**Finding the biaxial strain in the (001) plane that gives NaVS2 (C2/m) a chosen density**

At what biaxial strain in the (001) plane does the density of NaVS2 (C2/m) reach 3.030 g/cm³, within 0.008 g/cm³? We answer this with calculations using MACE-MPA-0 in MACE. Only the following settings are available for runs: 0, +1.5, +3 and +4.5 %.

We begin at 0 % and obtain 3.183 g/cm³. Because stretching a crystal usually lowers its density, a result that is too high points toward +3 %. Running at +3 %, we obtain 3.076 g/cm³. A straight line through the last two runs reaches the target at about +4.3 %. The nearest available setting is +4.5 %, which gives 3.028 g/cm³. We have reached the target of 3.030 g/cm³ within the tolerance, which ends the search.